The task is to find the share of N replaced by P for which the mean nearest-neighbour distance of AlN (wurtzite) equals 2.364 Å, allowing 0.020 Å. Runs are done with PET-OMAD-S in UPET. Calculations are limited to the settings 0, 16.7, 66.7, 83.3 and 100 %.

First run at 16.7 %: 1.932 Å. Too low so far, and one run does not show which way to move. Second run at 66.7 %: 2.067 Å. Moving on in the same direction to 100 %, since the last step fell short, gives 2.366 Å. That meets the target of 2.364 Å within tolerance. No further runs needed. An interpolation between the runs puts the exact value of 2.364 Å at about 99.8 %.